# The pressure at which WPb2 (P6_222) reaches the mean nearest-neighbour distance I was after

Using PBE in VASP, I looked for the pressure at which the mean nearest-neighbour distance of WPb2 (P6_222) equals 2.9860 Å to within 0.0004 Å. The settings available to me were limited to 0, 0.5, 1 and 1.5 GPa.

The first calculation, at 0.5 GPa, comes out at 2.9917 Å. So far the value was too high. It is well established that pressure usually brings the atoms closer together, so the next setting to try was 1.5 GPa, and it gave 2.9858 Å. That result lies within the tolerance, so two runs were all it took. Between the runs, an interpolation puts the exact value of 2.9860 Å at roughly 1.466 GPa.